Finding the share of S replaced by Se that gives Mg2TeS (P-6m2) the wanted volume per atom

The question is at which share of S replaced by Se the volume per atom of Mg2TeS (P-6m2) reaches 22.29 Å³, within 0.08 Å³. I answered it with PBE calculations in Quantum ESPRESSO. The runs are limited to 0, 33.3, 66.7 and 100 %.

The first run, at 100 %, gives 23.80 Å³. Since the first run already used a setting at the end of the range, there was nowhere to go but back. Its value had been too high. I moved to 33.3 %. That run gives 22.79 Å³. A linear estimate through the last two runs points to about 0 %. 0 % is the nearest setting available, and it gives 22.29 Å³. This is close enough to 22.29 Å³. The search ends after three runs.

Below are all the runs I just described, in the order they were made.

```
share replaced (%)  volume per atom (Å³)
100                                23.80
33.3                               22.79
0                                  22.29
```